# A target maximum zone-centre phonon frequency without LO shift among crystals that contain platinum

Let's search 10 crystals that contain platinum for one whose maximum zone-centre phonon frequency without LO shift comes to 146 cm⁻¹, within 9 cm⁻¹, calculating one candidate at a time with CHGNet 0.3.0 in the chgnet package.

We can write down the mean nearest-neighbour distance for each candidate, since earlier calculations already give it:

| candidate | structure | mean nearest-neighbour distance (Å) |
|---|---|---|
| GaPt3 | Cu3Au type | 2.7905 |
| InPt3 | Cu3Au type | 2.8643 |
| Al2NiPt | P4/mmm | 2.5575 |
| Rb2PtC2 | P-3m1 | 2.1687 |
| LuPtSb | half-Heusler | 2.8286 |
| AlPt3 | Cu3Au type | 2.7753 |
| PtBi | NiAs type | 2.8775 |
| FePt3 | Cu3Au type | 2.7525 |
| Ag3Pt | Cu3Au type | 2.8943 |
| Ni3Pt | Cu3Au type | 2.5785 |

Going by earlier results for crystals that contain platinum, those whose mean nearest-neighbour distance is larger mostly have a maximum zone-centre phonon frequency without LO shift that is lower. That steers the next pick. We start with Rb2PtC2, whose maximum zone-centre phonon frequency without LO shift comes out as 1700 cm⁻¹. The value is too high. A crystal with a larger mean nearest-neighbour distance is taken next, PtBi (2.8775 Å), and gives 116 cm⁻¹. A linear estimate from the last two results suggests a mean nearest-neighbour distance of roughly 2.8641 Å. The nearest remaining candidate is InPt3, with 2.8643 Å, and it gives 143 cm⁻¹. This is the crystal that meets 146 cm⁻¹, and we stop.